## Selection of a crystal by minimum direct gap from crystals that contain hafnium

The question is which of 11 crystals that contain hafnium has a minimum direct gap of 1.5 eV, within 0.1 eV. The minimum direct gap is calculated with r2SCAN+rVV10 in the unnamed plane-wave code, one candidate at a time.

Earlier calculations give the formation energy for each candidate, as shown below.

\begin{tabular}{lrr}
\hline
candidate & structure & formation energy (eV/atom) \\
\hline
SrHfAl2O6 & R32 & -3.353 \\
Y2HfSiO7 & Cm & -3.642 \\
HfAl2SnO6 & P4/mmm & -2.734 \\
HfNiGe & half-Heusler & -0.812 \\
Ba3HfTi2O9 & P4mm & -3.555 \\
MgHfAl2O6 & P4/mmm & -2.974 \\
HfGeSn2O8 & Pmm2 & -2.179 \\
HfPbO3 & cubic perovskite & -2.778 \\
HfZnN2 & P3m1 & -1.226 \\
HfSiO4 & P6\_3mc & -3.219 \\
Sr2HfSnO6 & P4/mmm & -3.111 \\
\hline
\end{tabular}

Among crystals that contain hafnium, a higher formation energy has in earlier results mostly gone with a smaller minimum direct gap, which served as a guide in choosing the next candidate.

For MgHfAl2O6, the first crystal calculated, the minimum direct gap is 3.7 eV.

This is too high, so a crystal with a higher formation energy is taken next: HfZnN2, with a formation energy of -1.226 eV/atom. It gives 3.0 eV.

As the value is above the target, HfNiGe is chosen next for its higher formation energy of -0.812 eV/atom, and it gives 1.5 eV.

This crystal is therefore the one that was sought, and the search ended there.